In this example we had 12 crystals of space group R3m and wanted to find one with a shear modulus of 121.7 GPa, within 4.0 GPa. We calculated the shear modulus with SevenNet-0+D3(BJ) in SevenNet, one candidate at a time.

The mean nearest-neighbour distance of each candidate was already known from earlier calculations. We listed these values in the table below.

| candidate | mean nearest-neighbour distance (Å) |
|---|---|
| GaIn4P5 | 2.4890 |
| In2Sb2Te5Se | 2.9646 |
| InSbTe2S | 2.8584 |
| Mg2Zn5Te6S | 2.6048 |
| Bi2Sb2Te3S3 | 2.9181 |
| BiSb3Te3Se3 | 2.9498 |
| Si6SnC7 | 1.8997 |
| Al4TeSeS2 | 2.4285 |
| Si6GeC7 | 1.8889 |
| AlInCdO4 | 2.0055 |
| KNbO3 | 2.0925 |
| HfSi6C7 | 1.8921 |

Among crystals of space group R3m, a larger mean nearest-neighbour distance had mostly gone together with a lower shear modulus in earlier results. This pattern helped us decide which candidate to try.

1. The search started with Bi2Sb2Te3S3. The calculation gave 11.4 GPa.
2. Since the value was too low, the next candidate needed a smaller mean nearest-neighbour distance. We took HfSi6C7 (1.8921 Å), which gave 80.2 GPa.
3. The result was below the target. We therefore picked Si6GeC7, with a smaller mean nearest-neighbour distance of 1.8889 Å, and got 120.7 GPa.

That was close enough, and we had found the crystal we were after.